Our aim was to locate the biaxial strain in the (001) plane at which CoNiAu2Sn4 (C2/m) has a mean nearest-neighbour distance of 2.573 Å, allowing a deviation of 0.003 Å, and we did this through a series of WC calculations in SIESTA 5.4.2. The calculations could only be carried out at -4.5, -3, -1.5 and 0 %, so the answer has to be read from these settings.

Our starting point was 0 %, where the calculation gave 2.604 Å.

The value obtained so far was too high, and since stretching a crystal usually moves its atoms apart, the search moved to −3 %, which gave 2.571 Å.

That is close enough to the target of 2.573 Å, and no further runs were needed.